Finding a crystal with a set work function among sheets that contain tin

Here the question was which of 9 sheets that contain tin reaches a work function of 6.33 eV, to within 0.04 eV. The candidates were done one after another with PBE+D3(BJ) in VASP 6.6.1. Previous calculations provide the mean nearest-neighbour distance of all candidates, as follows:

\begin{tabular}{lrr}
\hline
candidate & form & mean nearest-neighbour distance (Å) \\
\hline
TiSnSe3S & single layer & 2.54 \\
TiSnS4 & 3 layers & 2.46 \\
ZrSnTe4 & single layer & 2.91 \\
Nb2SnS6 & single layer & 2.51 \\
NbSnS4 & 2 layers & 2.47 \\
Zr2HfSnTe8 & 2 layers & 2.88 \\
ZrSnSe2S2 & 3 layers & 2.58 \\
TaSnSe4 & 3 layers & 2.61 \\
TaSn3Se8 & single layer & 2.66 \\
\hline
\end{tabular}

A helpful pattern from earlier work on sheets that contain tin is that those with a larger mean nearest-neighbour distance mostly have a smaller work function. We can use that to decide which candidate to try.

For the first run I took Nb2SnS6, and the result is 5.51 eV. That is too low, so the next candidate should have a smaller mean nearest-neighbour distance: TiSnS4, with a mean nearest-neighbour distance of 2.46 Å. It gives 6.32 eV. That is close enough to 6.33 eV, so the search stops with this crystal.